### Screening crystals that contain oxygen for a given refractive index at 589 nm with excitons

We now ask which of 16 crystals that contain oxygen has a refractive index at 589 nm with excitons of 2.197, within 0.030. The refractive index at 589 nm with excitons is calculated with G0W0+BSE in VASP 6.6.1, one candidate at a time. Before these calculations, the structures were relaxed with a different method, HSE06. Below, the candidates are listed with their mean atomic mass, which we know beforehand.

```
candidate    structure  mean atomic mass (u)
Ta2O5             C2/c                    63
Zr2TiGeO8         Cmm2                    36
BaTiAl2O6          R32                    34
TiSiO4           F-43m                    23
HfSiO4           F-43m                    45
ZrO2            P2_1/c                    41
Li8TiSnO8         Amm2                    19
BaCaScTaO6       F-43m                    50
Ca2HfO4         I4/mmm                    46
La2MgSiO6          R-3                    43
NbBiO4            P2/c                    61
LiTaO3             R3c                    47
TiSi3O8           P3m1                    22
Zr2SiGeO8        I-4m2                    34
Na2InH4ClO4     P4/nmm                    22
La2CdSiO6          R-3                    51
```

Earlier results for crystals that contain oxygen show that those with a higher mean atomic mass mostly have a higher refractive index at 589 nm with excitons. We use this to guide the choice of candidates.

The first candidate is TiSiO4, and its refractive index at 589 nm with excitons comes out as 1.538. That lies below the target, so we look for a higher mean atomic mass. The choice is BaCaScTaO6, whose mean atomic mass is 50 u, and the result is 2.214. This crystal is the one we were looking for, so the search ends here.